The question here is at which biaxial strain in the (0001) plane the in-plane stress of MoSnS4 (P-6m2) reaches −3.05 GPa, within 0.60 GPa. We answer it with vdW-DF-C09 calculations in SIESTA. We can run the calculation at -2.4, -1.2, +1.2 and +2.4 %, and at no other setting.

A first run at −2.4 % yields −6.25 GPa. The result so far is too low, and more stretching needs more tensile stress. On that basis the search continues with +1.2 %, which returns 2.60 GPa. From the last two runs, a linear estimate gives about −1.1 %. At −1.2 %, the nearest available setting, the result is −3.05 GPa. This is within the tolerance, so the search ends here.

For reference, every run is collected in the following table in the order it was carried out.

<table>
<tr><th>strain (%)</th><th>in-plane stress (GPa)</th></tr>
<tr><td>−2.4</td><td>−6.25</td></tr>
<tr><td>1.2</td><td>2.60</td></tr>
<tr><td>−1.2</td><td>−3.05</td></tr>
</table>